Picking one of the crystals that contain nitrogen by its minimum direct gap

The task is to pick out, from 13 crystals that contain nitrogen, a crystal whose minimum direct gap is 2.8 eV within 0.1 eV. Each candidate is calculated in turn with G0W0@PBE, using VASP. The crystal structures were relaxed beforehand with a different method, PBEsol. The mean atomic mass of each candidate is already known and is listed below.

| candidate | structure | mean atomic mass (u) |
|---|---|---|
| AgNO3 | R-3c | 33.97 |
| ScAlInN3 | Imm2 | 38.13 |
| YScInN3 | Imm2 | 48.45 |
| ZnGeN2 | R-3m | 41.51 |
| MgGeN2 | R-3m | 31.24 |
| Li4NF | I4_1/a | 10.13 |
| BC2N | P222_1 | 12.21 |
| CuCSN | P6_3mc | 30.41 |
| MgSnN2 | R-3m | 42.76 |
| GaAlN2 | R3m | 31.18 |
| AlN | rock salt | 20.49 |
| YInN2 | R-3m | 57.94 |
| YAlInN3 | P3m1 | 45.45 |

For crystals that contain nitrogen, earlier results suggest that the mean atomic mass and the minimum direct gap mostly move in opposite directions: a higher mean atomic mass tends to mean a smaller minimum direct gap. I chose the candidates with this in mind.

The first candidate was GaAlN2, with a minimum direct gap of 4.1 eV. The value is too high, so the next choice was YAlInN3, whose mean atomic mass is higher at 45.45 u. It came out at 2.8 eV. With 2.8 eV, YAlInN3 meets the target of 2.8 eV. In all, this took two runs.